## The elastic constant C33 of crystals of space group P4/mmm and a search for a target value

The task: among 13 crystals of space group P4/mmm, find one whose elastic constant C33 is 103.6 GPa, within 9.0 GPa. We run PBE in the unnamed plane-wave code for one crystal at a time.

Here is the formation energy of each candidate, as found in earlier calculations.

| candidate | formation energy (eV/atom) |
|---|---|
| KPd2As2 | −0.4006 |
| TiVZn6 | −0.1158 |
| Pt2SiGe | −0.1510 |
| BaSrPb2O6 | −1.6074 |
| FeHgPt2 | −0.1041 |
| CdHgS2 | −0.2444 |
| KLaZr2O6 | −3.1778 |
| HfAl2PbO6 | −2.4416 |
| Ti2MnCo | −0.4050 |
| Ba2TiSnO6 | −2.6250 |
| Al2CoRu | −0.6121 |
| Mg6Zn2PN | −0.0988 |
| NbAlCo2 | −0.3547 |

Earlier results for crystals of space group P4/mmm link the two properties the opposite way: a higher formation energy mostly comes with a lower elastic constant C33. This holds for crystals of space group P4/mmm, and we use it to guide the choice.

First candidate: Ti2MnCo. Its elastic constant C33 is 339.5 GPa.

This is too high, so we go to a crystal with a higher formation energy. That is Mg6Zn2PN, with −0.0988 eV/atom. Its result is 109.2 GPa.

The search is over after two runs: this crystal is the one we were looking for.